I search for the thickness of a film with (100) faces that gives NiCu2 (C2/m) a surface energy of 1.945 J/m² (tolerance 0.010 J/m²), calculating with SevenNet-l3i5 in SevenNet 0.13.0. Runs are possible at 3.8, 7.6, 11.4 and 15.2 Å only, so I have to work with those points.

At 15.2 Å the first run gives 1.996 J/m². Result of the first run too high, and that run used the extreme setting at its end of the range. So I can only move one way. 11.4 Å gives 1.995 J/m². Right direction, too small a step. Next run at 7.6 Å: 1.943 J/m². This is close enough to 1.945 J/m², and the search ends.